This search looks for the share of Li replaced by Na at which the volume per atom of LiH (rock salt) comes to 7.99 Å³, within 0.30 Å³, using PBEsol in Quantum ESPRESSO 7.5. The search is limited to the settings 0, 25, 50, 75 and 100 %.

Starting at 75 %, the calculation gives 12.52 Å³.

To find the direction after a result above the target, we run at 100 % and obtain 13.78 Å³.

The result moves away from the target, so we reverse the direction and run at 50 %, obtaining 11.13 Å³.

Continuing in the same direction, we run at 25 %, which returns 9.61 Å³.

The result moves toward the target but falls short, so we continue to 0 % and obtain 7.89 Å³.

With the result inside the tolerance around the target of 7.99 Å³, the search finishes after five runs.